# Matching a target ionisation energy within sheets that contain sulfur

Goal: among 10 sheets that contain sulfur, find one whose ionisation energy is 4.806 eV, allowing 0.040 eV either way. We run PBE in PySCF 2.15.1 for one candidate at a time. Before these calculations, all structures were relaxed with PBEsol.

For each candidate, the band gap is already known from earlier calculations:

```json
[
  {"candidate": "MnBi2S4", "band gap (eV)": 0.901},
  {"candidate": "Hf4P2Se3SCl2", "band gap (eV)": 0.296},
  {"candidate": "InS", "band gap (eV)": 1.970},
  {"candidate": "WS2", "band gap (eV)": 2.002},
  {"candidate": "Bi4Te3S3", "band gap (eV)": 0.495},
  {"candidate": "Ti2SeS3", "band gap (eV)": 0.385},
  {"candidate": "In3Te2S", "band gap (eV)": 1.793},
  {"candidate": "W3MoS8", "band gap (eV)": 1.904},
  {"candidate": "GeSnS4", "band gap (eV)": 1.039},
  {"candidate": "Hf4Te4SeS3", "band gap (eV)": 0.000}
]
```

To choose among the candidates, we lean on earlier results for sheets that contain sulfur. In those, a larger band gap mostly came with a higher ionisation energy.

The first candidate, Hf4P2Se3SCl2, gives 5.424 eV.

That is too high. The next candidate, Hf4Te4SeS3, has a smaller band gap (0.000 eV) and gives 4.823 eV.

This crystal meets the target of 4.806 eV within the tolerance, and the search ends.